At what biaxial strain in the (110) plane does LaYSc2O6 (I-42m) have a minimum direct gap of 3.156 eV, within 0.010 eV? PBEsol runs in VASP 6.6.1 are used to find out. Runs are possible only at 0, +0.5, +1 and +1.5 %.

At 0 %, the first result is 3.234 eV.

Already at an end of the range, the first run gave a value that is too high. That leaves settings on one side only. Next is +0.5 %, which gives 3.158 eV.

Here the search ends, since the result is within the tolerance.